For GaAgO2 (R-3m), the shear strain between [1-100] and [11-20] was sought at which the mean nearest-neighbour distance equalled 2.0133 Å to within 0.0020 Å. All runs used r2SCAN in VASP. Only the settings 0, +2.25, +4.5 and +6.75 % were available for runs.

The search started at 0 %, which gave 2.0238 Å. The initial setting was at one end of the range, and the result was too high. All remaining candidates lay on one side of it. The next run used +2.25 % and gave 2.0133 Å. This was within the tolerance, and the search ended after two runs.